**Setting the mean nearest-neighbour distance of Al2Ru (I4/mmm) by way of the pressure**

The target for Al2Ru (I4/mmm) is a mean nearest-neighbour distance of 2.5533 Å, within 0.0040 Å. The setting to find is the pressure, and TPSS calculations in VASP are used for it. Only a fixed set of settings can be run here: 0, 5, 10, 15 and 20 GPa.

The first run, at 0 GPa, gives 2.5933 Å.

We are too high at the moment. Since pressure usually brings the atoms closer together, 10 GPa is the sensible next step. It comes out at 2.5544 Å.

Close enough to the target of 2.5533 Å. The search ends after two runs.